Which share of S replaced by Se gives SrS (rock salt) a density of 4.2 g/cm³, to within 0.1 g/cm³? PET-OMAD-S runs in UPET settle this. Runs are possible only at the following settings: 0, 25, 50, 75 and 100 %.

At 100 % the first run gives 4.6 g/cm³.

With the first run at the edge of the range already too high, the remaining candidates all lie on one side. The next is 75 %, with 4.4 g/cm³.

A straight line through the last two runs reaches the target at about 50 %. The nearest available setting is 50 %, which gives 4.2 g/cm³.

This lies within the tolerance of the target, so no further run is needed. Total: three runs.